The target is a mean nearest-neighbour distance of 2.0357 Å ± 0.0007 Å for Sr2CaRuO6 (I4/m). The biaxial strain in the (001) plane is varied and each setting is evaluated with LDA in the unnamed plane-wave code. Calculations are available only at the following settings: -2.4, -1.6, -0.8 and 0 %.

An initial run at 0 % gives 2.0491 Å. The current value is too high. Since stretching a crystal usually moves its atoms apart, the next run uses -1.6 % and gives 2.0398 Å. A straight line through the last two runs reaches the target at about -2.31 %. The nearest available setting, -2.4 %, gives 2.0355 Å. As this is within tolerance of the target value, no further runs are needed.